Question: at which pressure does the change in volume per atom of Si3GeSnC3 (P3m1) reach −2.0 %, within 0.3 %? I answer it with SevenNet-l3i5 calculations in SevenNet. I can only run the calculations at 3, 6, 9 and 12 GPa.

First run at 6 GPa: −4.1 %.

That is too low, and one run does not tell me which way to move, so I try 3 GPa next. It gives −2.1 %. This is close enough to −2.0 %, and the search ends.